**AlAs (zinc blende): strain normal to the plane against biaxial strain in the (111) plane**

Problem: find the biaxial strain in the (111) plane for which the strain normal to the plane of AlAs (zinc blende) equals −0.67 % within a tolerance of 0.07 %. Calculations use MACE-MPA-0 in MACE 0.3.16. Consider only -1, -0.5, +0.5 and +1 %, since runs at any other setting are not possible here.

The first run, at +0.5 %, gives −0.35 %. With the value too high, the next setting is chosen on the side indicated by the fact that a crystal that is stretched in a plane usually gets thinner across it. This is +1 %, and the result is −0.69 %. The tolerance is satisfied, and the search is complete.